Choosing the pressure that gives LiNiO2 (R-3m) a target mean nearest-neighbour distance

Here is a search problem. For LiNiO2 (R-3m), at which pressure does the mean nearest-neighbour distance come to 2.0054 Å within 0.0020 Å? The runs use MACE-MPA-0 in MACE 0.3.16. Keep in mind that results can be obtained for 0, 2, 4 and 8 GPa only, so those are the settings we can check.

We start at 0 GPa. The result is 2.0284 Å. So far the result is too high. Here it helps that pressure usually brings the atoms closer together. Following that, we move to 2 GPa, which gives 2.0166 Å. Using a linear estimate through the last two points gives about 3.9 GPa. The nearest setting is 4 GPa, and there the value is 2.0067 Å. This is within the tolerance, so the search ends here.